I tried to determine the pressure at which Os (hcp) reaches a density of 22.86 g/cm³, allowing a deviation of 0.02 g/cm³. All runs were done with PBEsol in VASP 6.6.1. Runs were possible only at 0, 1.5, 3, 4.5 and 6 GPa, so I had to choose from these values.

For a starting point I chose 4.5 GPa. This gave 22.94 g/cm³.

The value so far was too high. Since pressure raises the density, I moved to 1.5 GPa, which gave 22.79 g/cm³.

A linear estimate from the last two runs put the target at about 2.9 GPa. I could not use that value exactly, so I ran 3 GPa instead and obtained 22.86 g/cm³.

The result is within the tolerance, which ended the search after three runs.